The question is which biaxial strain in the (0001) plane brings the mean nearest-neighbour distance of AlGaIn2O6 (R3) to 1.9657 Å, within 0.0030 Å. Calculations with PBEsol in SIESTA 5.4.2 answer it. The set of possible settings is limited to -4.5, -3, -1.5 and 0 %.

First setting: 0 %. Result: 1.9845 Å. The value so far is too high. It is known that stretching a crystal usually moves its atoms apart. This points to -1.5 %. The run there gave 1.9710 Å. The value improved but still misses the target. The search moves on to -3 % and gets 1.9584 Å. The search finds no suitable setting. -3 % and -1.5 % are adjacent, and 1.9657 Å lies between their results. Both miss the tolerance. The best of the two is -1.5 %, at 1.9710 Å. A linear estimate places the target at about -2.1 %.

The table lists every run described above, in the order made.

| strain (%) | mean nearest-neighbour distance (Å) |
|---|---|
| 0 | 1.9845 |
| -1.5 | 1.9710 |
| -3 | 1.9584 |